A crystal is sought among 10 crystals that contain sulfur whose band gap lies within 0.09 eV of 2.34 eV. The candidates are calculated in turn with DD-r2SCANH, run in the unnamed code. Before these calculations, the structures had been relaxed with a different method, rVV10.

For all candidates the mean atomic mass is known in advance:

```
candidate	structure	mean atomic mass (u)
AgCSN	P2_1/m	41.49
Na2C2SN2O	Pm	18.26
Ag2C2SN2O	Pm	39.48
ZnHg2S3	P1	93.79
Zn5HgS6	P1	59.99
ZnS	P6_222	48.72
Zn2HgS3	P1	71.25
Au2C2SN2O	Pm	61.75
Cu2C2SN2O	Pm	28.40
HgS	P3_221	116.33
```

For crystals that contain sulfur, earlier results suggest that a higher mean atomic mass usually comes with a smaller band gap, so the choice follows that trend. For ZnHg2S3, chosen first, the result is 1.97 eV. Since the value falls short of the target, we turn to a crystal with a lower mean atomic mass, Zn2HgS3 (71.25 u). Its result is 1.86 eV. The result for Zn2HgS3 moved away from the target, contrary to the rule of thumb. The mean atomic mass is therefore not all that determines the result. The search continues. A candidate with a lower mean atomic mass should bring the value up. The next one is Zn5HgS6, whose mean atomic mass is 59.99 u, and it gives 2.30 eV. Since this value is within the tolerance of the target, the crystal is the one sought, found after three runs.